Screening crystals that contain vanadium by formation energy

Here the search runs over crystals, not settings: 9 crystals that contain vanadium, each calculated in turn with r2SCAN in VASP 6.6.1, until one has a formation energy of -0.7515 eV/atom within 0.1000 eV/atom. Here is the mean nearest-neighbour distance of each candidate, as found in earlier calculations.

```
candidate    structure  mean nearest-neighbour distance (Å)
TiVO4               Cm                                 1.82
NbV4Si3         I4/mcm                                 2.45
TaV2N3              Cm                                 2.07
HfTi4VN6          P3m1                                 2.12
Ti2Ta2NbVC6       Amm2                                 2.14
V2AlCu            P3m1                                 2.62
VAlCo2          P4/mmm                                 2.47
Ti3VSi2Ge2          Pm                                 2.50
SrZrVPbO6        F-43m                                 2.12
```

Among crystals that contain vanadium, a larger mean nearest-neighbour distance mostly goes with a higher formation energy, according to earlier results. This helps us choose. First comes HfTi4VN6: -1.8250 eV/atom. That is too low, so the next crystal should have a larger mean nearest-neighbour distance: NbV4Si3, with 2.45 Å. It gives -0.5375 eV/atom. This lies above the target. A crystal with a smaller mean nearest-neighbour distance comes next, namely Ti2Ta2NbVC6 (2.14 Å), and the result is -0.8131 eV/atom. So this is the crystal we wanted, found after three runs.